Calculations with r2SCAN in the unnamed plane-wave code are used to track down the strain along [100] under uniaxial stress at which the minimum direct gap of HfGeO4 (I4_1/a) comes to 5.207 eV, allowing a margin of 0.010 eV. Because runs can only be performed at -1.2, 0, +1.2 and +2.4 %, the question comes down to choosing among these settings.

The search begins at 0 %, where the result is 5.137 eV.

That is too low, but a single run does not reveal which way to go, so a second run follows at +1.2 %. It gives 5.053 eV.

A straight line through the last two runs reaches the target at about -1.0 %. The nearest available setting is -1.2 %, which gives 5.205 eV.

This result is close enough to the target of 5.207 eV, and the search stops.

The table below lists every run described above, in the order in which it was carried out.

```
strain (%)	minimum direct gap (eV)
0	5.137
1.2	5.053
-1.2	5.205
```